At which biaxial strain in the (001) plane does the mean nearest-neighbour distance of SrNi2As2 (I4/mmm) reach 2.5580 Å, within 0.0010 Å? Calculations with PET-MAD-S 1.6 in UPET answer this. The choice of setting is restricted to 0, +1, +2 and +3 %.

The first run, at 0 %, gives 2.5284 Å. So far the value is too low, and stretching a crystal usually moves its atoms apart. This points to +2 %, which gives 2.5476 Å. A linear estimate from the last two runs puts the target near +3.1 %. The closest setting available is +3 %, which gives 2.5579 Å. The result is within the tolerance, so the search stops here, after three runs.